The goal is to find, among 15 crystals that contain scandium, a crystal whose maximum zone-centre phonon frequency without LO shift is 215 cm⁻¹ to within 20 cm⁻¹. The maximum zone-centre phonon frequency without LO shift was computed with PET-MAD-S 1.6 in UPET 0.3.1, candidate by candidate.

For each candidate, the bulk modulus is already available from earlier calculations:

```
candidate            bulk modulus (GPa)
YSc4InN6 (C2/m)                   181.7
ScAl2InN4 (R3m)                   229.3
ScInN2 (I4_1/amd)                 194.2
YSc5N6 (P2/m)                     183.1
YSc2In2N5 (R3m)                   180.8
ScAlN2 (P4/mmm)                   216.0
YScInN3 (P3m1)                    172.9
Sc3GaC (Pm-3m)                    108.6
YSc2AlN4 (Cm)                     172.5
ScInTe2 (R-3m)                     35.0
ScAl2GaN4 (P3m1)                  180.8
Y2Sc3N5 (I4/mmm)                  163.7
Y3Sc3AlN7 (Cm)                    161.0
YSc4N5 (I4/m)                     178.9
Sc2AlGaAs4 (P4/mmm)                81.8
```

The earlier results for crystals that contain scandium point to a trend: a higher bulk modulus mostly goes along with a higher maximum zone-centre phonon frequency without LO shift. That's what guides the choice here.

The first calculation is for ScAl2InN4. It gives 748 cm⁻¹. Too high. Moving to a lower bulk modulus, the next candidate is Sc2AlGaAs4 (81.8 GPa), which gives 248 cm⁻¹. That's too high, so next is a crystal with a lower bulk modulus: ScInTe2, at 35.0 GPa. It gives 226 cm⁻¹. It's within the tolerance, so this is the one. Total: three runs.